At which pressure does the mean nearest-neighbour distance of Zn3Cd2SeS4 (R3m) come to 2.3903 Å, within 0.0008 Å? The question is addressed by calculations with r2SCAN, carried out in VASP 6.6.1. Calculations are available only at 0, 0.5, 1 and 1.5 GPa, so the question can be answered only for these settings.

Starting at 0 GPa, the calculation returns 2.4062 Å. As the result is too high and pressure usually brings the atoms closer together, the search moves to 1 GPa. That run gives 2.3954 Å.

The last two runs, joined by a straight line, point to roughly 1.47 GPa. Since 1.5 GPa is the nearest setting available, it is calculated next and gives 2.3904 Å. With this value inside the tolerance, no further runs are needed.

All calculations made in the course of the search appear in the following table, in chronological order.

| pressure (GPa) | mean nearest-neighbour distance (Å) |
|---|---|
| 0 | 2.4062 |
| 1 | 2.3954 |
| 1.5 | 2.3904 |